The aim is a volume per atom of 12.810 Å³ for Ca2SnO4 (Pbam), within 0.005 Å³, by changing the strain along [001] under uniaxial stress. Each setting was calculated with PET-MAD-S 1.6+D3(BJ), using UPET 0.3.1. Keep in mind that we can only run the calculations at -1.5, -1, -0.5 and 0 %, so the answer has to be one of those settings.

A first run at 0 % gives 12.874 Å³. The current result is too high, and stretching a crystal usually gives it more volume. Putting those two together, the next setting to try was −0.5 %. It gave 12.842 Å³. The last two points, joined by a straight line, hit the target at about −1.00 %. The nearest setting to that is −1 %, which comes out at 12.812 Å³. This is close enough to the target of 12.810 Å³, and the search ends after three runs.

If it helps, this table lists each run from the first to the last.

```
strain (%)  volume per atom (Å³)
0                         12.874
−0.5                      12.842
−1                        12.812
```